The question was at which biaxial strain in the (0001) plane the in-plane stress of AlN (wurtzite) would reach 3.76 GPa, within 0.70 GPa, and we answered it with MEAM calculations in LAMMPS 22 Jul 2025. Only the settings -2, -1, +1 and +2 % are admissible for the calculations.

To begin with we ran at -1 %, and the result was -3.70 GPa. At this point the value was too low. We knew that more stretching needs more tensile stress, so we moved to +2 %, which gave 5.91 GPa.

From the last two runs, a linear estimate gave about +1.3 %. We could not run exactly there, so we took +1 % and got 3.40 GPa. So we had hit the target within the tolerance and stopped.